Finding the biaxial strain in the (0001) plane that gives MnSe (rock salt) the wanted density

Calculations with Quantum ESPRESSO at the PBEsol level are employed to determine the biaxial strain in the (0001) plane at which the density of MnSe (rock salt) equals 6.019 g/cm³ within 0.010 g/cm³. It should be kept in mind that the available settings are limited to -1.5, -0.75, 0, +0.75 and +1.5 %.

The opening run is made at +1.5 % and returns 5.881 g/cm³.

The result so far was too low, and since stretching a crystal usually lowers its density, the next run used 0 %, which gave 5.979 g/cm³.

Drawing a straight line through the last two points suggests roughly -0.61 %, so the run is made at the nearest setting, -0.75 %, which yields 6.025 g/cm³.

As this result falls within the tolerance around the target of 6.019 g/cm³, the search stopped at this point.